## Finding a crystal with a given Debye temperature among crystals that contain arsenic

The question was which of 13 crystals that contain arsenic came to a Debye temperature of 255.90 K, within 5.00 K. Candidates were calculated one after the other with GFN1-xTB in tblite 0.8.0. The table below records the mean nearest-neighbour distance of the candidates, taken from earlier calculations.

```
candidate	mean nearest-neighbour distance (Å)
Al2GaAs3 (P3m1)	2.4291
In4As3P (R3m)	2.6099
Ga2InBAs4 (P3m1)	2.3285
AlAs (Pa-3)	2.3868
Ga4SbAs3 (Amm2)	2.5157
In3AsP2 (P3m1)	2.5866
In3AsP2 (I-4m2)	2.5900
Ga6SbAsP4 (Cm)	2.4550
Al3Ga3As5P (P3m1)	2.4263
AlGa4As4P (R3m)	2.4556
Al2GaAs2P (Cm)	2.3973
AlGa2In3As3P3 (P31m)	2.4521
Al3Ga2As4P (Imm2)	2.4211
```

Earlier results for crystals that contain arsenic showed that those with a larger mean nearest-neighbour distance mostly had a lower Debye temperature. This guided the choice of candidates.

Started with In4As3P, which gave 189.90 K. The last result was below the target. Next was Ga4SbAs3, chosen for its smaller mean nearest-neighbour distance of 2.5157 Å, and it gave 256.43 K. The value fell within the tolerance, so the search ended with this crystal.